Here I look among 10 crystals of three elements for one with a Debye temperature of 262.1 K within 10.0 K, calculating each candidate in turn with MACE-MPA-0 in MACE.

The mean atomic mass of each candidate is already known and listed below.

```
candidate           mean atomic mass (u)
Cr3FeO6 (R3)                          31
AlNiRu (P3m1)                         62
SrPd4Pt (Cmmm)                       118
Al4InN5 (R-3m)                        29
Co2AgMo (P4/mmm)                      80
Cr2AlSi (P6_3/mmc)                    40
LiZn2O3 (C2/c)                        31
MnCrS2 (Imm2)                         43
MgGa6Pd (P4/mmm)                      69
Mg3CdO4 (Pm-3m)                       31
```

Earlier results for crystals of three elements show that those with a higher mean atomic mass mostly have a lower Debye temperature. I use this to choose the next candidate.

I start with Co2AgMo, whose Debye temperature comes out as 374.2 K.

Too high. I move to a higher mean atomic mass and choose SrPd4Pt (118 u), which gives 264.0 K.

With this I have found the crystal for the target of 262.1 K after two runs.